The volume per atom of NaNbSb2O6 (P4mm) is to be brought to 14.238 Å³, within 0.030 Å³, by varying the pressure. Each run is a PBE+D3(BJ) calculation in GPAW 26.7.0. Runs are possible only at the following settings: 0, 1, 2 and 4 GPa.

The search starts at 0 GPa, which gives 14.415 Å³. So far the value is too high, and pressure lowers the volume per atom. Hence the next run uses 1 GPa. Result: 14.235 Å³. This matches the target of 14.238 Å³ within the tolerance, so the search ends after two runs. For exactly 14.238 Å³, interpolation between runs gives about 0.98 GPa.